The aim was to find, among 12 crystals of space group P-3m1, a crystal with a minimum direct gap of 1.6 eV within 0.2 eV. Calculations used HSE06 in VASP 6.6.1, one candidate after another. The crystal structures had been relaxed beforehand with PBE.

The known mean atomic mass of every candidate is listed below.

| candidate | mean atomic mass (u) |
|---|---|
| Y2O3 | 45.2 |
| SiGeO4 | 27.5 |
| La2O3 | 65.2 |
| CsK2ScV2O8 | 34.7 |
| YScInN3 | 48.5 |
| Ba2NaLiPd2H6 | 43.6 |
| CaMg2Sb2 | 66.4 |
| InTl2AuCl6 | 93.3 |
| Sc2O3 | 27.6 |
| HgPb2S3 | 118.5 |
| Rb2SnF6 | 44.8 |
| BaMg2As2 | 67.2 |

We guided the choice by a trend seen in earlier results for crystals of space group P-3m1. Those with a higher mean atomic mass mostly show a smaller minimum direct gap.

The first calculation, for La2O3, gives 5.5 eV.

The result exceeds the target. HgPb2S3, with its higher mean atomic mass of 118.5 u, gives 1.0 eV.

The result falls short of the target. InTl2AuCl6, with its lower mean atomic mass of 93.3 u, gives 3.5 eV.

The search ends here with no result. The mean atomic mass sought lies between 93.3 u and 118.5 u, as follows from the computed values and the search rule. None of the uncomputed candidates falls in this window. The closest result remains that of HgPb2S3, at 1.0 eV, against a target of 1.6 eV.